# Determination of the biaxial strain in the (001) plane at which ZrHf3O8 (I-42m) attains a prescribed band gap

At which biaxial strain in the (001) plane does the band gap of ZrHf3O8 (I-42m) come to 4.2 eV, within 0.1 eV? Calculations with PBE, carried out in VASP, are used to answer this. The settings for which runs can be made are limited to -1, 0, +1 and +2 %. Values between or beyond these cannot be calculated.

A first run is made at +2 %. It gives 4.0 eV. The first run, at the extreme setting, gave a value that was too low, which leaves only one direction open. The run at 0 % comes next and yields 4.4 eV. Taking the last two runs and assuming a straight line, the target is expected near +1.0 %. The nearest possible setting is +1 %, and it gives 4.2 eV. This lies within the tolerance of the target value, and no further runs are needed.